Maximum zone-centre phonon frequency without LO shift of crystals that contain caesium: search for a set value

We seek, among 9 crystals that contain caesium, one whose maximum zone-centre phonon frequency without LO shift is 587.4 cm⁻¹ within 30.0 cm⁻¹, calculating the maximum zone-centre phonon frequency without LO shift of one candidate at a time with MACE-MPA-0 in MACE.

Earlier calculations give the following values of mean nearest-neighbour distance for the candidates.

```
candidate,structure,mean nearest-neighbour distance (Å)
Cs3ICl2,P-6m2,3.601
CsNiP3O9,R3,1.679
CsLiTaNbO6,R3m,2.015
CsLiI2,P-3m1,3.335
CsErSe4,P4/nbm,2.747
Cs2CuAuO2,C2/m,2.268
Cs4TlCl5,I4,3.314
Cs2La2Sb2O,Imm2,2.890
CsLiNb2S6,R32,2.553
```

The choice is guided by earlier results for crystals that contain caesium, in which those with a larger mean nearest-neighbour distance mostly have a lower maximum zone-centre phonon frequency without LO shift.

First candidate: CsLiTaNbO6, with a maximum zone-centre phonon frequency without LO shift of 833.7 cm⁻¹. Too high, so a crystal with a larger mean nearest-neighbour distance is next: CsLiNb2S6, with mean nearest-neighbour distance 2.553 Å. It gives 379.1 cm⁻¹. The last two results, joined by a straight line, place the target near a mean nearest-neighbour distance of 2.306 Å. Cs2CuAuO2, with 2.268 Å, comes nearest and gives 573.9 cm⁻¹. The target is 587.4 cm⁻¹, and this crystal meets it. Total: three runs.